## Finding the biaxial strain in the (100) plane at which Mo4SeS7 (Cm) reaches a target band gap

The question is at which biaxial strain in the (100) plane the band gap of Mo4SeS7 (Cm) reaches 0.75 eV, within 0.01 eV. This can be answered with calculations using PBE+D3(BJ) in GPAW. Only the following settings can be run: -1.6, -0.8, 0, +0.8 and +1.6 %.

Starting at 0 %, the calculation gives 0.73 eV. That is too low, and from one run alone it is not clear which way to go, so a second run is made at -1.6 %. It gives 0.77 eV.

Drawing a straight line through the last two points puts the target near -0.80 %. I used -0.8 %, the closest available setting, and got 0.75 eV. That falls within the tolerance around the target, which ends the search.